Here the goal is an electronic permittivity of 3.430 for LiBr (rock salt), within 0.020, and the setting to vary is share of Br replaced by Cl. All runs use PBEsol in VASP. Runs were only possible at 0, 25, 50, 75 and 100 %, so the answer is limited to those points.

The first run, at 0 %, gives 3.573. With the first run at the end of the range already too high, the search could only move one way. Running 50 % gave 3.316.

Drawing a straight line through the last two points puts the target near 28 %. At 25 %, the closest setting available, the result is 3.441. Close enough: the result is within tolerance, and three runs were needed in total.

For reference, this table lists every run from the steps above, in order.

\begin{tabular}{lr}
\hline
share replaced (\%) & electronic relative permittivity \\
\hline
0 & 3.573 \\
50 & 3.316 \\
25 & 3.441 \\
\hline
\end{tabular}